We ask at which strain along the line at right angles to a shortest lattice vector under uniaxial stress the electron affinity of WMoS4 (single layer) reaches 4.10 eV, within 0.01 eV. PBE calculations in CP2K answer this. Calculations are available only at 0, +1.5, +3 and +4.5 %.

The first run, at 0 %, gives 4.01 eV. The search began at an end of the available settings. That result falls short of the target. The next candidate is +3 %, on the only side left. It yields 4.20 eV.

A straight line through the last two points meets the target near +1.4 %. We take +1.5 %, the nearest setting, which gives 4.10 eV. The tolerance is met, and the search ends here.